There are 12 crystals that contain zinc to choose from, and the goal is a formation energy of -1.28 eV/atom within 0.05 eV/atom. Candidates are calculated in turn with PBEsol in SIESTA 5.4.2. The table lists the mean nearest-neighbour distance for each candidate, as obtained in earlier calculations.

\begin{tabular}{lr}
\hline
candidate & mean nearest-neighbour distance (Å) \\
\hline
ZnGa2SiO6 (P4/mmm) & 1.92 \\
ZnAl2SiO6 (P4/mmm) & 1.91 \\
ZnCo4Ge3 (R3) & 2.35 \\
ZnCuO2 (P4/mmm) & 2.10 \\
ZnHg3Te4 (P-43m) & 2.73 \\
ZnIn2SiO6 (P4/mmm) & 1.95 \\
Zn3P2 (Pn-3m) & 2.46 \\
ZnHg3Te2S2 (P3m1) & 2.55 \\
CdZnS2 (P6\_3mc) & 2.39 \\
ZnSiN2 (R-3m) & 1.99 \\
Zn3CdO4 (R3m) & 1.99 \\
Mg4ZnS5 (C2/m) & 2.57 \\
\hline
\end{tabular}

For crystals that contain zinc, earlier results link a larger mean nearest-neighbour distance to a higher formation energy in most cases. This is used to pick the next candidate. I started with ZnCo4Ge3 and got a formation energy of -0.21 eV/atom. The last result lies above the target. Going to a smaller mean nearest-neighbour distance, the choice is ZnAl2SiO6 with 1.91 Å, giving -1.52 eV/atom. The result is below the target, so I moved to a crystal with a larger mean nearest-neighbour distance, namely ZnSiN2 at 1.99 Å. It gives -0.75 eV/atom. The straight line through the two most recent results crosses the target at a mean nearest-neighbour distance of about 1.93 Å. ZnGa2SiO6, at 1.92 Å, is the closest candidate left and gives -1.27 eV/atom. That matches the target within the tolerance, so the search stops with this crystal.